This brief records a search among 11 films that contain zinc for an ionisation energy of 5.448 eV (tolerance 0.050 eV). Each candidate is calculated in turn with GPAW at the r2SCAN level. Earlier calculations provide the band gap for every candidate, as given in the following table.

| candidate | crystal structure | film | band gap (eV) |
|---|---|---|---|
| ZnAsS(010) | Pnma | 7.4 Å | 0.47 |
| ZnCdO2(11-20) | P3m1 | 5.1 Å | 1.38 |
| ZnTe(110) | zinc blende | 12.8 Å | 2.16 |
| ZnPbSeS(10-10) | P6_3mc | 3.4 Å | 1.75 |
| ZnS(110) | zinc blende | 9.5 Å | 2.96 |
| Zn3Te2Se(11-20) | P3m1 | 4.3 Å | 2.89 |
| Zn2CdS3(100) | Cmc2_1 | 5.9 Å | 3.09 |
| ZnHg2Te3(010) | Imm2 | 6.9 Å | 1.34 |
| ZnSnSb2(110) | I-42d | 4.4 Å | 0.68 |
| Zn2CdSeS2(100) | I-4m2 | 5.9 Å | 2.25 |
| Sr4MgZnN4(100) | Cmmm | 10.8 Å | 0.53 |

The selection is guided by a trend seen in earlier results for films that contain zinc: those with a larger band gap tend to have a higher ionisation energy.

The first result, for Zn3Te2Se(11-20), is 5.762 eV.

The last value being too high, Zn2CdSeS2(100) follows, with a smaller band gap of 2.25 eV. It returns 5.938 eV.

Against expectation, Zn2CdSeS2(100) gives a value further from the target. Band gap evidently does not decide the outcome alone, and the search proceeds. Being too high, the last result points to a smaller band gap. ZnPbSeS(10-10), with 1.75 eV, is calculated next and gives 5.437 eV.

This is the crystal that was sought, and the search ends here.